We want a crystal with a volume per atom of 35.54 Å³, to within 0.80 Å³, from a list of 15 crystals that contain germanium. The calculations, with revTPSS in VASP, go one candidate at a time.

To guide the choice, the table below gives the mean atomic mass of each candidate, which is known in advance.

```
candidate              mean atomic mass (u)
Ge5Pb (I-4m2)                         95.06
PdIrGe (Pm)                          123.76
ZrGeN2 (P4/mmm)                       47.97
SiGe3 (R3m)                           61.49
Si4Ge3Sn (Pmm2)                       56.12
GeSnPb2 (P-4m2)                      151.44
Hf2SiGeO8 (Imm2)                      48.81
Ge3N4 (Fd-3m)                         39.13
ZrTiSi2Ge2 (F222)                     56.75
GeO2 (P6_222)                         34.88
Ba3GeO (Pm-3m)                       100.12
VMo3Si4Ge4 (Imm2)                     61.80
Ge2TeS (P4/mmm)                       76.23
TiGeSeO2 (Pmm2)                       46.29
LiAlGe (half-Heusler)                 35.52
```

Earlier results for crystals that contain germanium show that those with a higher mean atomic mass mostly have a larger volume per atom as well. This trend guides the choice among the candidates.

We start with Hf2SiGeO8. Its volume per atom is 10.70 Å³. Since the value falls short, the search moves to GeSnPb2, whose mean atomic mass of 151.44 u is higher. It gives 35.38 Å³. This is close enough to the target of 35.54 Å³, so this crystal is the one the search was looking for, found after two runs.